The task is to find the biaxial strain in the (100) plane at which WMoSeS3 (Cm) has a density of 6.959 g/cm³. A deviation of 0.020 g/cm³ is allowed. Each run is a calculation with SevenNet-0+D3(BJ), done in SevenNet. Calculations are available only at -0.75, 0, +0.75 and +1.5 %.

The first setting is 0 %. The value there is 7.067 g/cm³. The value so far is too high. We know that stretching a crystal usually lowers its density. So the next setting is +1.5 %, on the side this points to. It gives 6.910 g/cm³.

By a linear estimate, the target is reached at about +1.03 %. We take +0.75 %, the nearest setting. The run gives 6.987 g/cm³. The search ends without a match. The results for +0.75 % and +1.5 % lie on either side of 6.959 g/cm³. Both miss the tolerance. We report +0.75 %, which comes closest with 6.987 g/cm³. Drawing a straight line between the two results gives about +1.02 % for the target.